For Si2GeN4 (Pm), the biaxial strain in the (100) plane is sought at which the band gap equals 3.631 eV to within 0.010 eV. The runs use PBEsol in VASP. Calculations can be done at -1, -0.5, 0, +0.5 and +1 % and at no other setting.

The search begins at +1 %, with a result of 3.350 eV. A value that is too low at the outermost setting leaves a single direction open. The search therefore continues with 0 % and obtains 3.506 eV. A straight line through the two latest results crosses the target near -0.80 %. The closest available setting is -1 %, and it yields 3.627 eV. With this value the target of 3.631 eV is met, and no further run is needed.